Our aim was to locate the strain along [0001] under uniaxial stress at which TaNbCo6 (P-6m2) has a uniaxial stress of 5.211 GPa, allowing a deviation of 1.000 GPa, and we did this through a series of r2SCAN calculations in VASP 6.6.1. Only the settings -2.4, -1.2, +1.2 and +2.4 % were available for runs, and no values between them have been computed.

The search opened with a run at −1.2 %, which gave −4.969 GPa.

The value obtained so far was too low, and since more stretching needs more tensile stress, the search moved to +1.2 %, which gave 4.769 GPa. This lies within the tolerance, so the search ended here after two runs.